For CaSnB2O6 (R-3), the pressure giving a mean nearest-neighbour distance of 1.5389 Å, with a tolerance of 0.0020 Å, was searched for. The calculations were carried out at the PBE level using GPAW. Runs are available at 0, 4, 8, 12 and 16 GPa only.

At 0 GPa, a value of 1.5575 Å was obtained in the first run.

So far the result is too high. It is known that pressure usually brings the atoms closer together. Accordingly, 8 GPa is chosen as the next setting, and 1.5395 Å is obtained.

The target of 1.5389 Å is thus met within the tolerance, and the search is ended after two runs.